At which biaxial strain in the (0001) plane does the mean nearest-neighbour distance of SiGe (R-3m) reach 2.386 Å, within 0.001 Å? We answer this with PBEsol calculations in GPAW 26.7.0. The choice of settings is limited to -1, -0.5, 0, +0.5 and +1 %.

Starting at 0 % gives 2.377 Å. The value so far is too low. Since stretching a crystal usually moves its atoms apart, the next run uses +0.5 %. It gives 2.381 Å. A straight line through the last two runs reaches the target at about +1.13 %. The nearest available setting is +1 %, which gives 2.386 Å. The deviation from the target of 2.386 Å is within the tolerance, so no further runs are needed.